The aim here is to find the share of Sb replaced by P at which the longitudinal speed of sound of GaSb (zinc blende) reaches 5.223 km/s, within 0.100 km/s. This is done with calculations using PET-MAD-S 1.6 in UPET. Calculations can only be carried out at the following settings: 0, 25, 50, 75 and 100 %.

The first run, at 50 %, gives 4.715 km/s. Because the result is too low and the direction is not yet known, a second run is made at 25 %. This gives 4.296 km/s. From the last two runs, a straight line would reach the target near 80 %. Since the nearest available setting is 75 %, the next run uses it and gives 5.248 km/s. This result is close enough to the target of 5.223 km/s, and the search stops after three runs.

Below, the runs are shown together in one table, in the same order as they were carried out.

```
share replaced (%)  longitudinal speed of sound (km/s)
50                                               4.715
25                                               4.296
75                                               5.248
```